The task is to find a crystal with a surface energy of 1.398 J/m², within 0.030 J/m², among 13 films with (110) faces that contain gold. Calculations run one by one with EAM in LAMMPS.

Earlier calculations give the mean nearest-neighbour distance for every candidate. These values are listed here.

| candidate | crystal structure | film | mean nearest-neighbour distance (Å) |
|---|---|---|---|
| AgAu5(110) | C2/m | 5.4 Å | 2.69 |
| CuAu3(110) | P4/mmm | 8.1 Å | 2.64 |
| TiAu4(110) | I4/m | 9.1 Å | 2.77 |
| Fe2CoAu(110) | Pmmm | 6.5 Å | 2.53 |
| NiAu2Pd(110) | P4/mmm | 6.2 Å | 2.63 |
| Ag8Au(110) | I4/mmm | 12.2 Å | 2.84 |
| Ta8Au(110) | I4/mmm | 6.8 Å | 2.83 |
| AgAu(110) | P4/mmm | 10.3 Å | 2.79 |
| AuPd(110) | P4/nmm | 4.0 Å | 2.69 |
| CoCuAuPt(110) | Pmm2 | 6.7 Å | 2.57 |
| CuAu(110) | P4/mmm | 10.3 Å | 2.64 |
| CoAu(110) | P4/mmm | 5.9 Å | 2.61 |
| Au(110) | fcc | 17.3 Å | 2.80 |

Known trend for films with (110) faces that contain gold: as mean nearest-neighbour distance rises, surface energy mostly falls. The choice of candidates follows this. The first candidate is CoCuAuPt(110). Its surface energy comes out as 1.722 J/m². The value is too high, so the search moves to a larger mean nearest-neighbour distance. AuPd(110) has 2.69 Å, and its result is 1.327 J/m². The result is below the target. CuAu3(110) has a smaller mean nearest-neighbour distance (2.64 Å) and is tried next. It gives 1.332 J/m². The value is too low, so the search moves to a smaller mean nearest-neighbour distance. CoAu(110) has 2.61 Å, and its result is 1.407 J/m². This is the crystal the search was for. The search ends.